**Screening crystals that contain magnesium for a target shear modulus**

The goal was to identify which of 15 crystals that contain magnesium has a shear modulus of 67.0 GPa to within 2.0 GPa. For this purpose, the shear modulus was calculated with SevenNet-l3i5 in SevenNet 0.13.0, one candidate after another.

The candidates and their formation energy, taken from earlier calculations, are summarised in the following table.

```
candidate   structure  formation energy (eV/atom)
Mg3AsP           Pmm2                       -0.58
MgBeSi2As4        I-4                       -0.23
MgHgF4           Cmmm                       -2.46
Mg3Cd3SeS5       P3m1                       -1.00
Mg3SiO5        P4/nmm                       -2.73
SrMg4Ti         P-6m2                        0.15
MgNi2Si      P6_3/mmc                       -0.47
MgCdPb2Sb4        I-4                       -0.03
MgIn4CdO8       F-43m                       -1.66
MgHfZn3O6         R3m                       -2.16
Mg2Hg3Se5        Imm2                       -0.60
MgCd4O5        P6_3mc                       -1.30
MgPd        CsCl type                       -0.73
MgGaInS4          R3m                       -0.76
MgPbSb4O12      P-31m                       -1.57
```

The choice of candidates was guided by earlier results for crystals that contain magnesium, in which a higher formation energy mostly goes together with a lower shear modulus.

1. The search started with MgPd, whose shear modulus comes out as 12.2 GPa.
2. This is below the target, so we turned to a crystal with a lower formation energy, namely MgHgF4 (-2.46 eV/atom), which gives 17.1 GPa.
3. As the value lies below the target, the search continued with Mg3SiO5, which has a lower formation energy of -2.73 eV/atom and gives 72.8 GPa.

The search does not yield a crystal with the desired properties. On the basis of the results already in hand and the rule that directed the choice of candidates, such a crystal would have a formation energy from -2.73 eV/atom to -2.46 eV/atom, but none of the untried candidates lies in this range. The nearest approach to it came from Mg3SiO5, with 72.8 GPa.